Matching a target maximum zone-centre phonon frequency without LO shift within crystals of space group Pmmm

Among 11 crystals of space group Pmmm, I searched for one with a maximum zone-centre phonon frequency without LO shift of 320.1 cm⁻¹, to within 20.0 cm⁻¹, calculating candidates one by one with r2SCAN in the unnamed code.

Below is the volume per atom of each candidate, taken from earlier calculations.

```
candidate,volume per atom (Å³)
SiGe2SnO8,9.67
ZrHfSn2O8,12.43
ZrHfTi2N4,10.80
HfVSi2,15.07
Cu2AuPd6Sn3,15.85
TiTaGe2,16.17
MnInNiRh,14.64
MnGaNiRh,13.02
BaSrHfSnO6,13.99
MnAlNiRh,12.93
AlCuPbAs2,25.81
```

I rely on a trend seen in earlier results for crystals of space group Pmmm: those with a larger volume per atom mostly have a lower maximum zone-centre phonon frequency without LO shift.

The first run, on MnInNiRh, gives 241.8 cm⁻¹. The result is too low. Next is MnAlNiRh, whose volume per atom is smaller at 12.93 Å³, and it gives 350.3 cm⁻¹. Drawing a straight line through the two most recent results, the target corresponds to a volume per atom of roughly 13.41 Å³. Of the candidates left, MnGaNiRh (13.02 Å³) is nearest, and its result is 275.9 cm⁻¹. This entry ends the search. Judging by the computed values and the rule I followed, the target crystal would need a volume per atom from 12.93 Å³ to 13.02 Å³. I could not find an untried candidate within those bounds. Of all results, MnAlNiRh's 350.3 cm⁻¹ was the closest.